### Finding the biaxial strain in the (110) plane at which SnO2 (P4_2/mnm) reaches the wanted minimum direct gap

Using PBEsol in VASP 6.6.1, we search for the biaxial strain in the (110) plane at which the minimum direct gap of SnO2 (P4_2/mnm) equals 1.122 eV within 0.030 eV. Only the settings -1.2, 0, +1.2 and +2.4 % are available for runs.

Starting at 0 % gives 0.877 eV. The value is too low. With one run the direction is unknown, so we try -1.2 %, which gives 1.111 eV. That lies within tolerance of the target of 1.122 eV. The search ends after two runs.